# The minimum direct gap of crystals with the wurtzite structure and a search for a chosen value

The task is to pick, from 12 crystals with the wurtzite structure, one with a minimum direct gap of 2.70 eV, allowing 0.20 eV either way. The minimum direct gap of each candidate is calculated with MS2 in GPAW, one at a time.

We do not need to calculate the mean atomic mass, because it is already known for all candidates, and the table lists it.

| candidate | mean atomic mass (u) |
|---|---|
| AlSb | 74.4 |
| SiC | 20.0 |
| BN | 12.4 |
| AlAs | 51.0 |
| GaSb | 95.7 |
| CuI | 95.2 |
| ZnS | 48.7 |
| CdTe | 120.0 |
| BAs | 42.9 |
| SiSn | 73.4 |
| ZnO | 40.7 |
| AlN | 20.5 |

A useful guide here comes from earlier results for crystals with the wurtzite structure. In these, a higher mean atomic mass is mostly found together with a smaller minimum direct gap, and we chose candidates accordingly.

The first candidate is CdTe, and its minimum direct gap comes out as 1.06 eV. Since we are below the target, we look for a lower mean atomic mass. For CuI it is 95.2 u, and the result is 1.47 eV. A linear estimate from the last two results points to a mean atomic mass of roughly 20.8 u. Among the crystals not yet calculated, AlN is nearest at 20.5 u, and we obtain 4.56 eV. Drawing a straight line through the last two results, we expect the target near a mean atomic mass of 65.5 u. The closest remaining candidate is SiSn (73.4 u), which yields 0.64 eV. The last two results define a straight line, which meets the target at a mean atomic mass of about 45.6 u. Of the remaining candidates, BAs with 42.9 u is nearest to this, and it gives 2.71 eV. So this is the crystal that was sought, and the search ends at this point.